Question: which pressure gives CdSe (zinc blende) a band gap of 0.90 eV, to within 0.02 eV? Runs with the unnamed plane-wave code at the LDA level settle it. Runs are available only at -2, -1, 0, 0.9, 2.1, 4.5, 9, 15, 22.5 and 30 GPa.

First result: 0.43 eV, at 0.9 GPa.

This falls short of the target, but a single run cannot show the direction. At 4.5 GPa, the second run yields 0.54 eV.

A straight line through the last two runs reaches the target near 16.28 GPa. The nearest available setting, 15 GPa, gives 0.73 eV.

From a straight line through the last two runs, the estimate is 24.39 GPa. The run at 22.5 GPa, nearest to it, gives 0.83 eV.

A linear estimate from the last two runs puts the target at about 27.75 GPa, so we run the closest setting, 30 GPa, and get 0.89 eV.

The target, 0.90 eV, is met within tolerance, and the search ends.